Using PBEsol in VASP 6.6.1, we calculate the density of MgTi2NiO6 (R3) at several settings of the biaxial strain in the (0001) plane, looking for the one that gives 4.510 g/cm³ within 0.008 g/cm³. Runs are available at -1, 0, +1 and +2 % and at no other settings.

Starting at 0 %, the calculation returns 4.563 g/cm³. A value that is too high can be corrected with some basic physics: stretching a crystal usually lowers its density. So we move to +2 %. This gives 4.460 g/cm³. A linear estimate from the last two runs points to about +1.0 %. The nearest setting available is +1 %, and there the result is 4.511 g/cm³. This lies within the tolerance, so we are done.